# Tuning the lattice parameter a of Si (Ia-3) by share of Si replaced by Bi

Search over share of Si replaced by Bi for Si (Ia-3). Goal: lattice parameter a = 6.663 Å within 0.005 Å. Runs: LDA, CP2K. Runs are available only at 0, 1.56, 3.12 and 6.25 %.

The first calculation, at 0 %, gives 6.562 Å. Result of the first run is below the target. That run already sat at the limit of the range, so the search can only move one way. 3.12 % gives 6.610 Å. Estimate by straight line: 6.6 %. Next run at 6.25 %: 6.665 Å. The result is close enough to 6.663 Å. Search ends.

All runs described above, in the order they were made:

<table>
<tr><th>share replaced (%)</th><th>a (Å)</th></tr>
<tr><td>0</td><td>6.562</td></tr>
<tr><td>3.12</td><td>6.610</td></tr>
<tr><td>6.25</td><td>6.665</td></tr>
</table>